The exercise asked at which strain along [11-20] under uniaxial stress the band gap of SnSe2 (CdI2 type) reached 0.255 eV, within 0.006 eV. Calculations with PBE+D3(BJ) in VASP were used to answer it. Calculations were limited to the settings 0, +0.5, +1 and +1.5 %.

The first run, at 0 %, gave 0.329 eV. With the first run at the end of the available range and its result too high, every remaining candidate lay on one side. We took +0.5 % next and obtained 0.319 eV. Moving the right way but not far enough, we took a further step to +1 %. It gave 0.252 eV. With the result inside the tolerance around the target of 0.255 eV, the search finished after three runs.

The following table summarises the runs in the order in which they were done.

| strain (%) | band gap (eV) |
|---|---|
| 0 | 0.329 |
| 0.5 | 0.319 |
| 1 | 0.252 |